Finding the strain along [001] under uniaxial stress that gives Ba2ZrSnO6 (P4/mmm) the wanted band gap

We want to find the strain along [001] under uniaxial stress that brings the band gap of Ba2ZrSnO6 (P4/mmm) to 3.826 eV, within 0.030 eV. The band gap is calculated with HSE06@PBE, using GPAW 26.7.0. The structures used here come from an earlier relaxation with PBEsol. Runs are possible at -1.5, 0, +1.5 and +3 % and at no other setting.

Starting at 0 %, the calculation gives 4.029 eV. Since the result is too high and the direction is not known from a single run, we try +3 %. This gives 3.632 eV.

The straight line through the last two points crosses the target at about +1.5 %. Running at +1.5 %, the closest available setting, gives 3.826 eV. With 3.826 eV at +1.5 %, the target of 3.826 eV is met after three runs.